Which of 10 crystals of space group Cm has an effective hole mass of 0.207 mₑ, to within 0.030 mₑ? To find out, the effective hole mass is calculated for one candidate at a time with rev-vdW-DF2 in VASP.

For each candidate, the band gap has already been calculated. Those values are as follows.

\begin{tabular}{lr}
\hline
candidate & band gap (eV) \\
\hline
Ga2SeS & 0.887 \\
Sn8TeSe7 & 0.497 \\
Sn8TeS7 & 0.643 \\
Sb4Te2Se3S & 0.399 \\
Sn8Se3S5 & 0.744 \\
Bi5SbTe8S & 0.424 \\
Bi5SbTe2S7 & 0.316 \\
GeBiSbSe4 & 0.312 \\
HfSn2SeS5 & 0.438 \\
Sn8TeO7 & 1.004 \\
\hline
\end{tabular}

Previous results for crystals of space group Cm suggest a useful rule: where the band gap is larger, the effective hole mass is mostly larger too. The search makes use of this.

We start with HfSn2SeS5, which gives 0.606 mₑ. To bring the value down, the next choice has a smaller band gap: Bi5SbTe2S7, at 0.316 eV, giving 0.260 mₑ. The last result is too high. Going to a smaller band gap means GeBiSbSe4, with 0.312 eV, and its result is 0.203 mₑ. With that result, the search has found its crystal, after three runs.